Using CP2K 2026.2 with PBE, we calculate the mean nearest-neighbour distance of 10 crystals of three elements, one at a time, until one reaches 2.11 Å within 0.03 Å.

The candidates and their known mean atomic mass are as follows.

```
candidate,structure,mean atomic mass (u)
TiTaGe2,R-3m,94
Ti3InN4,Pm-3m,39
CdAuPb8,C222,197
GaAlSb2,F-43m,85
CaOsO3,I4/mcm,56
LaGaNi4,P-6m2,74
AlGa4N5,C2/m,38
HfSnO4,P-4m2,60
ZrTi3O8,C2/m,30
AuSbS2,C2/c,96
```

Among crystals of three elements, a higher mean atomic mass has mostly gone with a larger mean nearest-neighbour distance in earlier results. We use this to pick candidates. Ti3InN4 comes first, and its mean nearest-neighbour distance is 2.20 Å. The result is above the target. Next is ZrTi3O8, with a lower mean atomic mass of 30 u, giving 1.97 Å. Since the value falls short, we try AlGa4N5, whose mean atomic mass is higher at 38 u. It gives 2.10 Å. With this result the crystal meets the target of 2.11 Å, and we stop after three runs.